Screening of films with (11-20) faces by electron affinity

Among 8 films with (11-20) faces, the aim is to find one whose electron affinity equals 3.008 eV to within 0.060 eV. Candidates are calculated one after another with HSE06 in VASP 6.6.1. Structural relaxation preceded these calculations and was performed with r2SCAN.

The table below lists the band gap of every candidate, taken from earlier calculations.

| candidate | crystal structure | film | band gap (eV) |
|---|---|---|---|
| GaIn4As5(11-20) | R3m | 4.2 Å | 2.2 |
| Al3GaBiAs3(11-20) | R3m | 6.2 Å | 0.6 |
| HgSe(11-20) | wurtzite | 8.9 Å | 1.5 |
| Sn3TeSeS(11-20) | P3m1 | 6.4 Å | 0.8 |
| ScAlN2(11-20) | R3m | 6.6 Å | 3.0 |
| CdPb4Te4S(11-20) | R3m | 6.6 Å | 0.8 |
| CdSiSbN(11-20) | P3m1 | 3.9 Å | 2.4 |
| MgZn2Se3(11-20) | P3m1 | 4.1 Å | 3.5 |

For films with (11-20) faces, earlier results indicate that the band gap and the electron affinity mostly move in opposite directions: a larger band gap tends to accompany a smaller value of electron affinity. The choice of candidates follows this.

The first candidate is HgSe(11-20), with an electron affinity of 4.410 eV. To bring the value down, the next candidate is ScAlN2(11-20), with a larger band gap of 3.0 eV. Its result is 1.970 eV. A straight line through the previous two results reaches the target at a band gap of about 2.4 eV. Calculating CdSiSbN(11-20), the closest remaining candidate at 2.4 eV, gives 3.024 eV. This crystal fulfils the condition, which concludes the search.